To find the biaxial strain in the (0001) plane at which AlInO3 (R3m) has a mean nearest-neighbour distance of 1.9322 Å (within 0.0004 Å), I ran a series of PBEsol calculations with Quantum ESPRESSO. Runs are only possible at -1.5, -1, -0.5 and 0 %, so the answer has to come from one of those settings.

The search begins at 0 %, which gives 1.9379 Å. At this point the result is too high. We know that stretching a crystal usually moves its atoms apart, so the search moves to -0.5 %, and that run gives 1.9350 Å. From a straight line through the last two runs, the target should be met at around -0.98 %. The closest setting is -1 %, and it gives 1.9321 Å. That falls within the tolerance, so no further runs are needed.